Finding the biaxial strain in the (001) plane at which Y3BePS4 (P-43m) reaches the wanted density

Using PBE in GPAW 26.7.0, we search for the biaxial strain in the (001) plane at which the density of Y3BePS4 (P-43m) equals 3.61 g/cm³ within 0.01 g/cm³. At present, runs can be done only at -4.5, -3, -1.5 and 0 %.

Run 1 at 0 % gives 3.57 g/cm³.

It is known that stretching a crystal usually lowers its density. With the value too low, the next setting is −1.5 %, and it gives 3.61 g/cm³.

This is close enough to the target, and the search ends after two runs.